# Tuning the volume per atom of Ba2ZrTiO6 (Fm-3m) through the biaxial strain in the (001) plane

The aim of this part of the work was to locate the biaxial strain in the (001) plane for which the volume per atom of Ba2ZrTiO6 (Fm-3m) equals 13.709 Å³ within a tolerance of 0.010 Å³. The calculations were carried out with PBEsol in VASP 6.6.1. Since runs are possible only at 0, +0.5, +1 and +1.5 %, the answer is restricted to these values.

We began at 0 %, where the calculation yields 13.514 Å³. It is known that stretching a crystal usually gives it more volume. As the current result was too low, this pointed to +1 % as the next setting, and the run there gave 13.704 Å³. This is close enough to the target of 13.709 Å³ to fall within the tolerance, which ended the search.